# Finding the strain along [001] under uniaxial stress at which Ge2Sn2Te3Se (Cm) reaches a target density

Question: at which strain along [001] under uniaxial stress does the density of Ge2Sn2Te3Se (Cm) reach 5.97 g/cm³, within 0.01 g/cm³? Calculations with PBE in Quantum ESPRESSO answer it. Runs are possible only at -3, -2, -1 and 0 %.

The first try uses -3 % and yields 6.02 g/cm³.

The value so far is too high. Since stretching a crystal usually lowers its density, the next run uses -1 %. It gives 5.97 g/cm³.

This lies within the tolerance, so the search ends after two runs.